Which of 13 crystals of space group R3m has a mean nearest-neighbour distance of 2.5017 Å, within 0.0300 Å? The mean nearest-neighbour distance is calculated with PBEsol in Quantum ESPRESSO, one candidate at a time.

The table gives the known mean atomic mass of every candidate.

```
candidate  mean atomic mass (u)
ZnPbTe2                  131.94
Si2GeC                    35.20
HfC                       95.25
In2O3                     55.53
LaCuNCl                   62.98
HfTi4CN4                  43.80
ZnIn4P4S                  68.06
SrPbNF                    81.96
GaBN2                     27.14
NaAgBrCl                  61.55
Hg5Te3Se2                154.37
InTlP2                    95.29
CsSe3Cl                   81.05
```

The mean atomic mass serves as a guide here, since earlier results for crystals of space group R3m show that a higher mean atomic mass mostly comes with a larger mean nearest-neighbour distance. The calculation for In2O3, the first candidate, yields 2.1187 Å. Too low, so next comes a crystal with a higher mean atomic mass: InTlP2, at 95.29 u. It gives 2.5587 Å. A straight line through the last two results puts the target at a mean atomic mass of about 90.14 u. Nearest among the rest is HfC (95.25 u), which gives 2.1600 Å. The search stops here. To reach the target of 2.5017 Å, the crystal should have a mean atomic mass between 95.25 u and 95.29 u. No untried candidate lies in this window. The nearest value came from InTlP2: 2.5587 Å.